This memo sets out a search among 13 crystals that contain strontium for a formation energy of -2.32 eV/atom within 0.05 eV/atom, calculating one candidate at a time with PBE in CP2K. The table below lists the volume per atom of every candidate, as obtained in earlier calculations.

```
candidate   structure  volume per atom (Å³)
Ba2SrTi3O9       Amm2                13.238
Sr2HfSi2O8       P4bm                14.706
BaSrTi2O6      P4/mmm                12.752
Sr3BPO3      P6_3/mmc                19.732
Ba2SrIrO6       Fm-3m                16.323
BaSrZrHfO6       Pmmm                14.646
BaSrHfTiO6      F-43m                13.555
SrLi2Ta2O7     I4/mmm                12.087
Sr2ZrRuO6        I4/m                13.441
SrSi2        I4_1/amd                22.896
Sr2HfPbO6      P4/mmm                14.981
BaSrTiPbO6       Pmm2                15.030
SrTiO3           Amm2                12.425
```

For crystals that contain strontium, previous results indicate that the formation energy is mostly higher where the volume per atom is larger. The choice of the next candidate follows this trend.

1. The first calculation, for BaSrHfTiO6, yields -3.27 eV/atom.
2. Next comes Ba2SrIrO6, chosen for its larger volume per atom of 16.323 Å³ because the last result was too low, and it yields -2.09 eV/atom.
3. The last two results, joined by a straight line, point to a volume per atom of about 15.783 Å³. BaSrTiPbO6, with 15.030 Å³, is the closest remaining candidate and gives -2.36 eV/atom.

This crystal fits the target, and the search stops here.